I sought the strain along [11-20] under uniaxial stress at which the band gap of Ga3In5Se8 (P3m1) reaches 0.94 eV within 0.01 eV, using HSE06@PBE calculations in GPAW 26.7.0. All calculations start from structures that I relaxed previously with r2SCAN+D3(BJ). Calculations can be carried out only at the following settings: -1, 0, +1 and +2 %.

I started the search at 0 %, which gave 1.10 eV.

With the result above the target and no direction yet known, I tried -1 % next, which gave 1.17 eV.

From a linear estimate through the last two points, the target should lie at roughly +2.3 %. I chose +2 % as the nearest available setting, which gave 0.95 eV.

This is close enough to 0.94 eV to fall within the tolerance, so no further runs were needed.